Be2SiGeP4 (I-4): setting the maximum zone-centre vibration frequency by share of P replaced by As

Using GPAW with PBEsol, we look for the share of P replaced by As at which the maximum zone-centre vibration frequency of Be2SiGeP4 (I-4) comes to 611.5 cm⁻¹, to within 2.0 cm⁻¹. Runs are possible only at 0, 25, 50, 75 and 100 %.

With 75 % as the starting point, the value is 583.7 cm⁻¹. Since the value is too low and a single run cannot tell the direction, 100 % is tried next, giving 558.6 cm⁻¹. By a linear estimate, the target lies at about 47 %. Running at the nearest setting, 50 %, yields 603.3 cm⁻¹. Since the last step fell short, the next run goes further, to 25 %, and gives 608.3 cm⁻¹. Drawing a straight line through the last two points puts the target near 9 %, so 0 % comes next and gives 615.8 cm⁻¹. Neither 0 % nor 25 % hits the target of 611.5 cm⁻¹ within the tolerance, although the two neighbouring settings bracket it. With 608.3 cm⁻¹, 25 % comes closest. On a straight line between their results, the target falls at about 14 %.